Which of the films that contain gallium has the wanted electron affinity

Question: which of 8 films that contain gallium has an electron affinity of 4.282 eV, within 0.030 eV? We calculate the electron affinity with r2SCAN+D3(BJ) in VASP, one candidate at a time. The geometries come from an earlier relaxation with PBE, not from the method used for the values. From earlier calculations, the band gap of each candidate is already known:

<table>
<tr><th>candidate</th><th>crystal structure</th><th>film</th><th>band gap (eV)</th></tr>
<tr><td>GaN(10-10)</td><td>wurtzite</td><td>11.2 Å</td><td>1.81</td></tr>
<tr><td>GaInS3(010)</td><td>Cm</td><td>7.6 Å</td><td>2.05</td></tr>
<tr><td>AlGaInAs3(11-20)</td><td>P3m1</td><td>8.3 Å</td><td>1.48</td></tr>
<tr><td>Ga3SbAsP(010)</td><td>Cm</td><td>6.2 Å</td><td>0.49</td></tr>
<tr><td>AlGa4Sb5(11-20)</td><td>R3m</td><td>6.6 Å</td><td>0.29</td></tr>
<tr><td>Al2Ga3P5(11-20)</td><td>R3m</td><td>7.8 Å</td><td>1.61</td></tr>
<tr><td>Ga3InN4(10-10)</td><td>–</td><td>11 Å, In at the surface</td><td>0.63</td></tr>
<tr><td>Al2GaAs2N(100)</td><td>Imm2</td><td>7.6 Å</td><td>1.71</td></tr>
</table>

Earlier results for films that contain gallium show that those with a larger band gap mostly have a smaller electron affinity. That guides the choice here. The first run, for Ga3SbAsP(010), gives 4.706 eV. Too high, so we go to a larger band gap: AlGaInAs3(11-20) (1.48 eV), which gives 3.871 eV. Too low, so we go to a smaller band gap: Ga3InN4(10-10) (0.63 eV), which gives 4.268 eV. That matches the target of 4.282 eV, so this crystal is the one, found after three runs.